# Finding the biaxial strain in the (0001) plane for a target volume per atom in Ti4NiPt3Ge4 (R3m)

The goal is a volume per atom of 16.877 Å³ for Ti4NiPt3Ge4 (R3m), within 0.050 Å³. The setting varied is the biaxial strain in the (0001) plane. Calculations use r2SCAN in VASP 6.6.1. Only the settings -1.5, 0, +1.5 and +3 % are available for runs.

The starting setting is +1.5 %. The calculated value there is 17.234 Å³. The value so far is too high. Since stretching a crystal usually gives it more volume, the next setting is taken from the side this points to. That setting is -1.5 %. It gives 16.593 Å³. A straight line through the last two runs reaches the target at about -0.2 %. The nearest available setting is 0 %. The run at 0 % gives 16.905 Å³. The target of 16.877 Å³ is reached within the tolerance. The search stops after three runs.